# A worked example: pressure and the volume per atom of Si2GeO6 (C222)

Our question: at what pressure does the volume per atom of Si2GeO6 (C222) reach 14.17 Å³, within 0.05 Å³? We answer it with PET-OMat-S calculations in UPET 0.3.1. Our choice is limited to 0, 3, 6 and 9 GPa. Any other setting is outside what we can compute.

We start at 0 GPa. The result is 14.89 Å³. Physics tells us that pressure lowers the volume per atom. The value is too high, so we step to 3 GPa. The result is 14.52 Å³.

Draw a straight line through the last two runs. It reaches the target at about 5.8 GPa. The nearest available setting is 6 GPa. It gives 14.16 Å³. The result lies within the tolerance. The search is over after three runs.